Solution: choosing the pressure that gives Cu3Pt (Cu3Au type) its wanted volume per atom

Question: which pressure gives Cu3Pt (Cu3Au type) a volume per atom of 12.66 Å³, within 0.03 Å³? It is answered by runs with revPBE in SIESTA. Runs can be done only at 0, 2.5, 5 and 7.5 GPa.

A first calculation at 0 GPa yields 13.24 Å³. Here the value is too high. It is known that pressure lowers the volume per atom, so 5 GPa is chosen next. The run gives 12.82 Å³. From the last two runs, a linear estimate gives about 6.9 GPa. Of the settings available, 7.5 GPa is nearest: 12.67 Å³. That result is close enough to the target of 12.66 Å³, and the search stops after three runs.